Among 15 crystals that contain phosphorus, I looked for one with a mean nearest-neighbour distance of 2.570 Å (within 0.020 Å), calculating candidates one by one with r2SCAN in the unnamed plane-wave code. For guidance, the table gives the known mean atomic mass of every candidate.

| candidate | mean atomic mass (u) |
|---|---|
| Li3PS4 (Pmn2_1) | 23 |
| AlGaSbP (Pm) | 62 |
| B2PN (P3m1) | 17 |
| CaRh2P2 (I4/mmm) | 62 |
| Al3GaInP5 (R3m) | 42 |
| AlGa4P4N (R3m) | 44 |
| Na4Mg4SbP3 (Cm) | 34 |
| Ga6Sb5P (Cm) | 88 |
| CrMoP2 (P-6m2) | 52 |
| ZnCdGe2P4 (I-4) | 56 |
| Al3AsPN (P3m1) | 33 |
| In4SbAs2P (P3m1) | 95 |
| AlIn2AsP2 (P3m1) | 66 |
| Ga2AsP (P-4m2) | 61 |
| CaMgTi2P4 (P4/mmm) | 36 |

The choice of the next candidate is guided by earlier results for crystals that contain phosphorus, in which a higher mean atomic mass mostly coincided with a larger mean nearest-neighbour distance.

1. For the first candidate, CrMoP2, the mean nearest-neighbour distance comes out as 2.369 Å.
2. Since the result is below the target, I chose a crystal with a higher mean atomic mass, namely AlGaSbP (62 u), which gave 2.470 Å.
3. Draw a straight line through the last two points. It reaches the target at a mean atomic mass of roughly 72 u. AlIn2AsP2, at 66 u, is the closest match left. It gives 2.479 Å.
4. Too low, so Ga6Sb5P was next, as its mean atomic mass of 88 u is higher. The result was 2.556 Å.

This crystal is therefore the one that was sought.